# A screen of crystals that contain indium by maximum zone-centre phonon frequency without LO shift

Which of 10 crystals that contain indium has a maximum zone-centre phonon frequency without LO shift of 296 cm⁻¹, within 10 cm⁻¹? The maximum zone-centre phonon frequency without LO shift is calculated with optB88-vdW in CP2K, one candidate at a time. The following table collects the mean nearest-neighbour distance of the candidates from earlier calculations.

```
candidate         mean nearest-neighbour distance (Å)
InAuTe2 (I-42d)                                  2.81
In4BiSb3 (P-43m)                                 2.91
AlIn (R-3m)                                      3.20
K2GaInS4 (I-4)                                   2.55
GaInSbP (R3m)                                    2.52
GaInSe2 (R3m)                                    2.61
YSc2InN4 (Pmmm)                                  2.32
InSe (C2/m)                                      2.73
YIn (CsCl type)                                  3.26
InBSb2 (R3m)                                     2.47
```

Earlier data on crystals that contain indium show a tendency that helps here. Those with a larger mean nearest-neighbour distance mostly have a lower maximum zone-centre phonon frequency without LO shift, and the next candidate is chosen accordingly.

We begin with In4BiSb3. Its maximum zone-centre phonon frequency without LO shift comes out as 158 cm⁻¹. That is too low, so the next candidate has a smaller mean nearest-neighbour distance: K2GaInS4, with 2.55 Å. It gives 346 cm⁻¹. The last two points, on a straight line, reach the target at a mean nearest-neighbour distance near 2.65 Å. The nearest candidate still untried is GaInSe2 (2.61 Å), which gives 256 cm⁻¹. After three runs, the search ends without a match. The results so far and the rule that guided the search place the wanted crystal at a mean nearest-neighbour distance between 2.55 Å and 2.61 Å, yet none of the untried candidates falls in that range. The closest result was that of GaInSe2, at 256 cm⁻¹.